## Screening crystals that contain tantalum for a crystal with a given formation energy

Using PET-MAD-S 1.6 in UPET 0.3.1, we calculate the formation energy of 12 crystals that contain tantalum one by one until a value of −0.6327 eV/atom, within 0.0500 eV/atom, turns up. The table below lists the volume per atom for each candidate, taken from earlier calculations.

```
candidate            volume per atom (Å³)
TaNb4VN6 (P-62m)                   10.577
Ta2W2Mo (Fmm2)                     16.674
TaRuP2 (Pmm2)                      14.585
Hf2TaNbV8 (R3m)                    15.701
Ta3Al3C5 (P6_3/mmc)                11.168
TaNb5Bi6 (Cm)                      23.006
ZrTi2Ta2N5 (R3m)                   10.539
TaNb2V3N6 (P31m)                   11.785
SrLi2Ta2S7 (I4/mmm)                20.080
HfTa2N3 (P-3m1)                    10.991
TiTa3C3 (R3m)                      12.010
ZrTa6C7 (C2/m)                     11.360
```

Among crystals that contain tantalum, a larger volume per atom has mostly gone with a higher formation energy in earlier results, and this guides which candidate we try.

We start with HfTa2N3. Its formation energy comes out as −1.3147 eV/atom. The result is below the target, which points to a crystal with a larger volume per atom. For Hf2TaNbV8, with a volume per atom of 15.701 Å³, the value obtained is −0.0054 eV/atom. Following a straight line through the last two points, we look for a volume per atom near 13.444 Å³. That leads to TaRuP2 (14.585 Å³), with a result of −0.6293 eV/atom. This is the crystal we were looking for, so the search ends here.